# Finding a crystal with a given refractive index at 193 nm among crystals that contain tantalum

We now ask which of 11 crystals that contain tantalum has a refractive index at 193 nm of 1.92, within 0.03, calculating the refractive index at 193 nm for one candidate at a time with PBEsol in VASP.

Before starting, we list the minimum direct gap of each candidate, which is known from earlier calculations.

```
candidate,structure,minimum direct gap (eV)
BaTa2Bi2O9,I4/mmm,2.436
TaAlSn2O6,Fm-3m,1.775
Y2TaNbO8,P2,3.808
TaInSn2O6,Fm-3m,1.863
Li2TaBiO6,R3,1.790
Ba2TaAsO6,Fm-3m,2.192
ScTaSn2O6,Fm-3m,1.775
TaNbAl2O8,P2,3.581
LaTaSn2O6,Fm-3m,1.175
Ta2ZnO6,P4_2/mnm,2.804
CaTa2Bi2O9,I4/mmm,2.560
```

For crystals that contain tantalum, earlier results suggest that the minimum direct gap and the refractive index at 193 nm tend to rise together: a larger minimum direct gap mostly comes with a higher refractive index at 193 nm. This helps us choose among the candidates.

1. The first candidate is Ta2ZnO6, and the calculation gives a refractive index at 193 nm of 1.61.
2. To raise the result, a candidate with a larger minimum direct gap is selected: TaNbAl2O8 (3.581 eV), giving 1.77.
3. As the last result is too low, we pick Y2TaNbO8, whose minimum direct gap of 3.808 eV is larger, and find 2.49.

At this point the search can go no further. The rule we have followed, together with what the calculations have shown, puts the minimum direct gap of the wanted crystal somewhere between 3.581 eV and 3.808 eV, yet none of the remaining candidates lies there. Of everything computed in the three runs, the value for TaNbAl2O8 came closest, at 1.77.